Problem: which of 13 films with (100) faces has an ionisation energy of 7.327 eV, to within 0.200 eV? We calculate the ionisation energy with PBE in VASP 6.6.1, one candidate at a time. Before the calculations, all structures were relaxed with a different method, PBEsol.

The table below lists the band gap for each candidate, taken from earlier calculations.

```
candidate,crystal structure,film,band gap (eV)
CuAsS(100),Pnma,11.3 Å,0.19
Ca2ZrGeB2P2(100),–,"8 Å, Zr at the surface",0.26
HfO2(100),P4_2/nmc,7.1 Å,3.72
LaNbSi2O8(100),I-4m2,6.9 Å,2.66
Si3Ge(100),Fmm2,"9.7 Å, H-capped",0.98
Hf3SiO8(100),Cmmm,9.9 Å,1.82
HfTiO4(100),Pmn2_1,7.8 Å,3.93
MgGeO3(100),C2/m,18.5 Å,2.84
LaTaSi2O8(100),I-4m2,10.3 Å,3.07
SrTiO3(100),I4/mcm,11.0 Å,2.56
CsRbO2(100),Imm2,8.4 Å,0.91
SiGe(100),I-4m2,"7.9 Å, H-capped",1.13
GePbSeS(100),Pmn2_1,8.0 Å,0.90
```

Previous results for films with (100) faces indicate that the ionisation energy is mostly higher when the band gap is larger. That helps us choose among the candidates.

We start with SrTiO3(100) and obtain 6.254 eV. With the value too low, the next choice is LaTaSi2O8(100), which has a larger band gap of 3.07 eV and gives 6.957 eV. From the last two results, a linear estimate gives a band gap of about 3.34 eV. Among the crystals not yet calculated, HfO2(100) is closest with 3.72 eV. Its result is 5.740 eV. The value for HfO2(100) departs from the target, contrary to the guide. The band gap is evidently not the only thing that matters, so we keep searching. As the value falls short of the target, the next candidate is chosen with a larger band gap. This is HfTiO4(100) (3.93 eV), which yields 7.368 eV. We have found the crystal we were looking for, after four runs.